### Matching a wanted Debye temperature across crystals that contain iron

The search covers 11 crystals that contain iron and looks for a Debye temperature of 651.9 K, allowing 7.0 K. Candidates are calculated singly with MACE-MPA-0, using MACE.

As a starting point, the workflow draws on earlier calculations of the mean nearest-neighbour distance, listed here for every candidate.

| candidate | structure | mean nearest-neighbour distance (Å) |
|---|---|---|
| FeMoB2 | Pmc2_1 | 1.977 |
| FeCoPt | I4mm | 2.558 |
| Th2FeN3 | Immm | 2.155 |
| Fe2Pd | I4/mmm | 2.614 |
| FeCo4Ni3 | P-4m2 | 2.494 |
| FeNi2Pt | Pm | 2.586 |
| Fe4Co3Ni | Cmmm | 2.470 |
| FeCo2Pd3 | Pmm2 | 2.584 |
| MnFePd | I4mm | 2.616 |
| FePd | R-3m | 2.691 |
| Fe2PdRh | P4/mmm | 2.650 |

Among crystals that contain iron, earlier results show that those with a larger mean nearest-neighbour distance mostly have a lower Debye temperature. This guides the choice of the next candidate.

The first calculation, for Th2FeN3, yields 377.8 K. The result falls short of the target, so the search moves to FeMoB2, whose mean nearest-neighbour distance of 1.977 Å is smaller. It gives 650.7 K. This crystal is therefore the one the search was looking for, and the search ends after two runs.